### Control of the minimum optical phonon frequency of GeSnO4 (Cmmm) by the biaxial strain in the (001) plane

The aim is to find the biaxial strain in the (001) plane that brings the minimum optical phonon frequency of GeSnO4 (Cmmm) to 121.69 cm⁻¹ within 1.00 cm⁻¹. We calculate this with SevenNet-l3i5 in SevenNet 0.13.0. We compute this quantity only at 0, +1, +2 and +3 %.

The first run, at +3 %, gives 141.42 cm⁻¹. The search starts at one end of the range, where the value turns out too high. The remaining settings all lie on one side, and the run with +2 % returns 135.56 cm⁻¹. A linear estimate from the last two runs puts the target near -0.4 %, so we run at 0 %, the closest available setting, and obtain 122.03 cm⁻¹. With this value inside the tolerance around the target of 121.69 cm⁻¹, the search concludes.

We summarize all of these runs below, in the order in which they were made.

| strain (%) | min. optical phonon at Γ (cm⁻¹) |
|---|---|
| 3 | 141.42 |
| 2 | 135.56 |
| 0 | 122.03 |